Finding the biaxial strain in the (100) plane at which the density of Ni3Cu2AgSn2 (Cmmm) is 9.35 g/cm³, within 0.01 g/cm³, took several PBE calculations in the unnamed plane-wave code, which I describe below. I should add that I can only run the calculations at -0.8, 0, +0.8 and +1.6 % and at nothing in between.

The first run, at 0 %, gave 9.30 g/cm³. The value so far was too low, and since stretching a crystal usually lowers its density, the next setting had to lie on the side that corrects this. I chose -0.8 %, which gave 9.35 g/cm³. Since this lies within the tolerance, the search was complete after two runs.